Aim: find the biaxial strain in the (0001) plane at which WMo3C4 (P6_3/mmc) has a volume per atom of 10.635 Å³, within 0.040 Å³, using PET-OMAD-S in UPET. Settings are limited to -2.4, -1.2, 0, +1.2 and +2.4 %.

At 0 %, the first run gives 10.278 Å³. The current result is too low. This points to +2.4 %, because stretching a crystal usually gives it more volume, and the run at +2.4 % gives 10.641 Å³. The run at +2.4 % gives 10.641 Å³, which meets the target of 10.635 Å³. An interpolation between runs gives about +2.36 % for exactly 10.635 Å³.